# Which of the crystals that contain carbon has the minimum direct gap I need

Goal: find which of 9 crystals that contain carbon comes to a minimum direct gap of 1.231 eV, within 0.200 eV. I ran PBE in Quantum ESPRESSO, one candidate after another. The table below gives the mean nearest-neighbour distance of each candidate, taken from earlier calculations.

```
candidate	structure	mean nearest-neighbour distance (Å)
SiCO4	I-4	1.432
BaC2	I4/mmm	1.840
CaCN2	R-3m	1.546
TiCO4	I4_1/amd	1.503
KCdCO3F	P-6m2	1.778
VTlC2	R3m	1.978
Si3CO8	P3	1.521
Si2GeC5	Cm	1.749
Rb4AuIrC4	P-3m1	2.201
```

Among crystals that contain carbon, a larger mean nearest-neighbour distance has mostly gone with a smaller minimum direct gap in earlier results, so I let that guide which candidate to try.

The first candidate is CaCN2, and its minimum direct gap comes out as 4.373 eV. That is too high, so next is a crystal with a larger mean nearest-neighbour distance: BaC2, with 1.840 Å. It gives 2.324 eV. From a linear estimate over the last two runs, the mean nearest-neighbour distance should be about 1.997 Å. The closest remaining candidate is VTlC2 at 1.978 Å, which gives 0.651 eV. After three runs, the search ends without a match. Going by the results so far and the rule I used to pick candidates, the crystal I am after should have a mean nearest-neighbour distance between 1.840 Å and 1.978 Å, but none of the untried candidates falls in that range. The closest I got was VTlC2, at 0.651 eV.